The target is a band gap of 1.0 eV, with a tolerance of 0.1 eV, and the candidates are 15 crystals that contain aluminium. Their band gap is calculated individually with PBE+SOC in SIESTA 5.4.2. The structures used here are those obtained earlier by relaxation with PBE. The table below gives the known mean atomic mass of every candidate.

| candidate | mean atomic mass (u) |
|---|---|
| KAlF4 (I-4m2) | 24 |
| Al4AsP3 (Amm2) | 34 |
| Sc2AlGaP4 (P4/mmm) | 39 |
| Al2GaInN4 (Pm) | 37 |
| Al4AsP3 (P-43m) | 34 |
| Al3GaP4 (P-43m) | 34 |
| Al4Te2SeS (Pm) | 59 |
| AlGaInBSb4 (Cm) | 89 |
| AlGa3O6 (Cm) | 33 |
| InAlN2 (Pmn2_1) | 42 |
| InAlN2 (P3m1) | 42 |
| Al2Sn (Immm) | 58 |
| Al4AsN3 (Amm2) | 28 |
| Sc2AlGaAs4 (P4/mmm) | 61 |
| AlCuAg2 (Pmm2) | 77 |

The selection relies on a trend found earlier for crystals that contain aluminium: a higher mean atomic mass mostly accompanies a smaller band gap.

The first candidate is AlGaInBSb4, whose band gap comes out as 0.0 eV. Since the value is too low, the search moves to a lower mean atomic mass and takes AlCuAg2 (77 u), which yields 0.0 eV. This is too low, so a crystal with a lower mean atomic mass is taken next: Sc2AlGaAs4, with a mean atomic mass of 61 u. It gives 0.0 eV. Being below the target, the result points to a crystal with a lower mean atomic mass. For InAlN2 (Pmn2_1), with 42 u, the calculation gives 1.1 eV. The crystal thus meets the target of 1.0 eV, and no further candidate is examined.